Candidates: 13 crystals of space group I-4 that contain oxygen. The mean nearest-neighbour distance of each is calculated in turn with r2SCAN in VASP 6.6.1 until one reaches 2.169 Å within 0.020 Å. Each candidate's mean atomic mass is available in advance, as listed:

| candidate | mean atomic mass (u) |
|---|---|
| NaLaZrHfO6 | 52.8 |
| ZrHfGe2O8 | 45.2 |
| BaMgZrHfO6 | 52.7 |
| HfGe2SnO8 | 47.5 |
| Hf2SiGeO8 | 48.8 |
| CaZrTiPbO6 | 48.2 |
| ZnAlGaO4 | 32.3 |
| BeTeO4 | 33.4 |
| VBO4 | 21.0 |
| SrMgZrSnO6 | 41.8 |
| GeSnO4 | 42.6 |
| AgGeBO4 | 36.5 |
| CuAuRe2O8 | 63.4 |

For crystals of space group I-4 that contain oxygen, earlier results show that those with a higher mean atomic mass mostly have a larger mean nearest-neighbour distance. The next candidate is chosen on this basis.

The first candidate is ZnAlGaO4, with a mean nearest-neighbour distance of 1.810 Å. To raise the value, a crystal with a higher mean atomic mass is taken: BaMgZrHfO6, at 52.7 u. Its result is 2.161 Å. This crystal satisfies the requirement, so no further candidates are checked. Total: two runs.